## Searching aluminium-doped crystals for a target maximum gap near the Fermi level

We searched 16 aluminium-doped crystals for a maximum gap near the Fermi level of 3.01 eV within 0.10 eV, calculating one candidate at a time with PBEsol in VASP 6.6.1. From earlier calculations, the candidates have the following distances to the site's neighbours:

```
candidate,crystal structure,defect,mean distance to neighbours (Å)
Pb5Se4S,R-3m,"Al-doped, cell of 30 atoms",2.6547
TiSiO4,P2,"Al-doped, cell of 36 atoms",1.7480
Ga2HgSe4,I-4,"Al-doped, cell of 35 atoms",2.4151
Zn2Sn3O8,P6_3mc,"Al-doped, cell of 26 atoms",1.8628
SnS2,I-42d,"Al-doped, cell of 30 atoms",2.2599
Zn2Cd2SeS3,P3m1,"Al-doped, cell of 32 atoms",2.3849
ZrC,P6_3mc,"Al-doped, cell of 36 atoms",2.0892
Si3N4,P6_3/m,"Al-doped, cell of 28 atoms",1.8329
ZrSiC2,R3m,"Al-doped, cell of 28 atoms",2.1071
ZrTiPb2O6,P4mm,"Al-doped, cell of 30 atoms",1.8189
Si4GeC5,P3m1,"Al-doped, cell of 40 atoms",1.9721
Ga2In3N5,Cm,"Al-doped, cell of 30 atoms",1.9175
Sc3InN4,Cmmm,"Al-doped, cell of 32 atoms",2.1624
SnSiO4,C222_1,"Al-doped, cell of 24 atoms",1.7488
Zn2BeCd3S6,P3m1,"Al-doped, cell of 36 atoms",2.2791
Si2GeSnO8,P1,"Al-doped, cell of 24 atoms",1.7450
```

The choice is guided by earlier results for aluminium-doped crystals: where the distance to the site's neighbours is larger, the maximum gap near the Fermi level is mostly smaller.

We start with Al-doped ZrTiPb2O6, which gives 2.35 eV. Below the target, hence Al-doped Si2GeSnO8 next, whose distance to the site's neighbours of 1.7450 Å is smaller. Result: 3.00 eV. That is within tolerance. This crystal is the one looked for, and the search ends.